**Tuning the lattice parameter a of MgPdSb (half-Heusler) by share of Pd replaced by Ag**

Task: find the share of Pd replaced by Ag at which MgPdSb (half-Heusler) has a lattice parameter a of 6.418 Å (tolerance 0.010 Å). Method: PET-OMAD-S, in UPET. The admissible settings are 0, 25, 50, 75 and 100 %, and no others.

At 0 %, the first run gives 6.267 Å.

The starting setting was at one end of the range, and it fell short. Hence only settings on the opposite side are left, and 50 % is tried next, giving 6.365 Å.

The last two runs, joined by a straight line, put the target near 77 %. Run at 75 %, the closest available: 6.415 Å.

That meets the target of 6.418 Å within the tolerance, so no further run is needed.